For 8 crystals that contain aluminium, the formation energy is computed one by one with optB88-vdW using VASP 6.6.1, until a value of -0.5365 eV/atom within 0.0100 eV/atom is found.

The mean nearest-neighbour distance of each candidate is known from earlier calculations and is listed in the following table.

```
candidate   structure  mean nearest-neighbour distance (Å)
Al3Co2          P-3m1                               2.4241
SrAlSiH          P3m1                               2.1167
Al2CuAgTe4      I-42m                               2.6357
Al4CoNi2Ir       Pmmm                               2.5018
CaAlSiH          P3m1                               2.0840
AlCuAg           P3m1                               2.6289
BaAlSiH          P3m1                               2.1506
AlRu2Mo       Heusler                               2.6486
```

The choice is guided by earlier results for crystals that contain aluminium, in which the formation energy is mostly higher where the mean nearest-neighbour distance is larger. For AlRu2Mo, the first candidate, a formation energy of -0.3027 eV/atom is calculated. Since the result is too high, a smaller mean nearest-neighbour distance is required. The candidate Al3Co2 (2.4241 Å) gives -0.4972 eV/atom. Too high a value calls for a smaller mean nearest-neighbour distance, and SrAlSiH, with 2.1167 Å, is calculated next, yielding -0.5403 eV/atom. The target is reached with SrAlSiH, for which -0.5403 eV/atom is obtained, after three runs in total.